# Which pressure gives the wanted lattice parameter a for Cs3Sb (Fm-3m)

Target: a lattice parameter a of 9.03 Å for Cs3Sb (Fm-3m), within 0.02 Å. The setting to vary is the pressure. All runs use PBEsol in GPAW. Settings are fixed in advance. They are 0, 0.5, 1, 1.5 and 2 GPa, and runs are possible at these only.

The opening run uses 1.5 GPa. It yields 8.74 Å.

The value so far is too low. It is known that pressure usually shortens the lattice parameters. The next setting is therefore 1 GPa. It gives 8.82 Å.

A linear estimate from the last two runs points to about -0.31 GPa. The closest setting that can be used is 0 GPa. The result there is 9.03 Å.

This lies within the tolerance. The search took three runs.